The aim is to determine the biaxial strain in the (0001) plane for which SrCa2As2 (P-3m1) attains a birefringence of 0.1144, within a tolerance of 0.0020. The calculations are carried out in VASP with PBEsol+D3(BJ). The calculations start from structures that had already been relaxed at the r2SCAN level. Calculations are available only at the following settings: -2.4, -1.2, 0, +1.2 and +2.4 %.

The first run, at 0 %, gives 0.1042. Being too low, this value calls for a second run, since the direction cannot be inferred from one point. At -1.2 % the result is 0.0935. From the last two runs, a linear estimate puts the target at about +1.1 %. Of the settings available, +1.2 % lies closest, and there the result is 0.1152. This value meets the target of 0.1144 within the tolerance, which concludes the search.

The table that follows gathers all of the runs described above, in their original order.

| strain (%) | birefringence, extraordinary less ordinary index |
|---|---|
| 0 | 0.1042 |
| -1.2 | 0.0935 |
| 1.2 | 0.1152 |